The question is which biaxial strain in the plane normal to [001] brings the pressure of Mo (bcc) to -2.2 GPa, within 0.7 GPa. Calculations with PBEsol in the unnamed code answer it. The available settings are -3, -2.5, -2, -1.5, -1, -0.5, +0.5, +1, +2 and +3 %. No others can be run.

Run one is at -2 %. It gives 7.6 GPa. So far the result is too high. Since stretching a crystal lowers the pressure in it, the next setting is -1.5 %. It gave 5.7 GPa.

Fitting a straight line to the last two points puts the target at about +0.58 %. The run at +0.5 %, the nearest option, gives -1.8 GPa. The result lies within the tolerance. No further runs are needed.